# Screening crystals of space group Pm-3m for a wanted linear thermal expansion coefficient at 300 K

Which of these 14 crystals of space group Pm-3m reaches a linear thermal expansion coefficient at 300 K of 41.03 ×10⁻⁶/K (within 1.00 ×10⁻⁶/K)? We check one candidate after another with PET-OMAD-S calculations in UPET.

We start from the Debye temperature of the candidates, which earlier calculations have already provided.

```
candidate  elastic Debye temperature (K)
Ba4Se3S                            211.5
ZrTa3C4                            523.1
CsRb3Br4                           131.4
Y4BiAs3                            290.4
Mg8Si3Sn                           443.5
Ca4Se3S                            349.0
Mg4Se3S                            412.6
Ca4SeS3                            413.7
RbK3Br4                            159.8
Sc3TiN4                            941.3
Sr4Se3S                            273.1
Sc4AsP3                            474.0
MgZn3O4                            585.6
BaB6                               852.9
```

The choice is guided by a trend seen in earlier results for crystals of space group Pm-3m: the ones with a higher Debye temperature mostly have a smaller linear thermal expansion coefficient at 300 K.

The first candidate is Sc4AsP3, and its linear thermal expansion coefficient at 300 K comes out as 12.30 ×10⁻⁶/K. That is too low, so we pick a crystal with a lower Debye temperature next: CsRb3Br4, whose Debye temperature is 131.4 K. It gives 40.52 ×10⁻⁶/K. So this crystal matches within the tolerance, and the search stops here.